Calculations with HSEsol in VASP are used to search 9 films with (010) faces for one with an ionisation energy of 7.634 eV, within 0.100 eV. Only one candidate is calculated at a time. The calculations were performed on structures previously relaxed with HSE06.

The table below lists the band gap of the candidates, taken from earlier calculations.

| candidate | crystal structure | film | band gap (eV) |
|---|---|---|---|
| Sr2MgSb2(010) | Cmc2_1 | 8.8 Å | 1.327 |
| InAlN2(010) | Pna2_1 | 16.6 Å | 2.507 |
| Mg6Se5S(010) | C2/m | 5.7 Å | 0.969 |
| Al4Sb2AsP(010) | Cm | 6.2 Å | 0.722 |
| KTlO(010) | C2/m | 7.2 Å | 2.055 |
| CaAl2O4(010) | P2_1/m | 3.8 Å | 5.151 |
| Ga2O3(010) | Pbcn | 7.5 Å | 2.587 |
| NbAlO4(010) | P2_12_12 | 4.9 Å | 4.131 |
| Al4GaAsP4(010) | Cm | 3.9 Å | 2.821 |

Among films with (010) faces, a larger band gap has mostly been found to go with a higher ionisation energy. The choice of candidates is guided accordingly.

The first candidate chosen is Sr2MgSb2(010). Its ionisation energy is calculated as 3.394 eV. The value lies below the target. A candidate with a larger band gap is therefore needed, and NbAlO4(010), with 4.131 eV, is calculated, giving 7.657 eV. This crystal is therefore the one sought, and the search is ended.